**The lattice parameter c of SnSe2 (I-42d) as a function of share of Se replaced by S**

I sought the share of Se replaced by S at which the lattice parameter c of SnSe2 (I-42d) comes to 10.0296 Å with a tolerance of 0.0300 Å, running r2SCAN calculations in the unnamed code at several settings. Calculations are available only at the following settings: 0, 25, 50, 75 and 100 %.

The run at 25 %, with which I began, gives 10.3401 Å. Being above the target, this result calls for a second run to establish the direction. At 50 % I obtain 10.1759 Å. A straight line through the last two runs reaches the target at about 72 %. The nearest available setting is 75 %, and there I obtain 10.0386 Å. That is close enough to 10.0296 Å, and the search is complete.